Which of 10 films that contain strontium has an ionisation energy of 9.089 eV, within 0.200 eV? The ionisation energy is calculated with r2SCAN+rVV10 in the unnamed plane-wave code, one candidate at a time. The table lists the mean nearest-neighbour distance of every candidate, as known from earlier calculations.

| candidate | crystal structure | film | mean nearest-neighbour distance (Å) |
|---|---|---|---|
| SrNiO3(10-10) | P6_3mc | 9.3 Å | 1.998 |
| BaSrCa2Sb2O(100) | I4mm | 4.8 Å | 2.709 |
| Sr3SiO(100) | Pnma | 7.1 Å | 2.593 |
| SrTa2O6(10-11) | P-31m | 10.4 Å | 1.966 |
| SrW2O6(010) | C2/m | 8.8 Å | 1.915 |
| Sr2Ca2BiSbO(100) | I4mm | 9.5 Å | 2.723 |
| Sr2FeO3(010) | Immm | 7.6 Å | 2.120 |
| SrGeF6(001) | Fm-3m | 12.6 Å | 1.864 |
| SrCaCu2P2(11-20) | P-3m1 | 6.0 Å | 2.475 |
| SrAlGaSe4(101) | P4/nbm | 7.2 Å | 2.434 |

Among films that contain strontium, a larger mean nearest-neighbour distance has mostly gone with a lower ionisation energy in earlier results, and the choice follows this.

For SrNiO3(10-10), tried first, the ionisation energy comes out at 4.496 eV. The result is too low. SrW2O6(010), with the smaller mean nearest-neighbour distance of 1.915 Å, follows and gives 6.160 eV. Too low, hence SrGeF6(001), with mean nearest-neighbour distance 1.864 Å, which is smaller. It gives 9.202 eV. This crystal is therefore the answer, found after three runs.